### Choice of a crystal among crystals of space group R-3c that contain oxygen by volume per atom

Of 10 crystals of space group R-3c that contain oxygen, one is sought whose volume per atom comes to 12.792 Å³, within 0.200 Å³. Each candidate is calculated in turn with SevenNet-l3i5 in SevenNet. The table lists the known mean atomic mass of every candidate.

| candidate | mean atomic mass (u) |
|---|---|
| CaCO3 | 20.0 |
| LaAgO3 | 59.0 |
| In2O3 | 55.5 |
| BaSnO3 | 60.8 |
| GaBiO3 | 65.3 |
| Ga2O3 | 37.5 |
| LiOsO3 | 49.0 |
| Al2O3 | 20.4 |
| Hf3O | 137.9 |
| CaSiO3 | 23.2 |

Among crystals of space group R-3c that contain oxygen, a higher mean atomic mass has mostly gone with a larger volume per atom in earlier results, and the search uses this as a guide. Starting with CaSiO3, the result is 14.329 Å³. This is too high, so the next candidate has a lower mean atomic mass: CaCO3, at 20.0 u. It gives 12.710 Å³. This crystal meets the target of 12.792 Å³ within the tolerance and is the one that was looked for.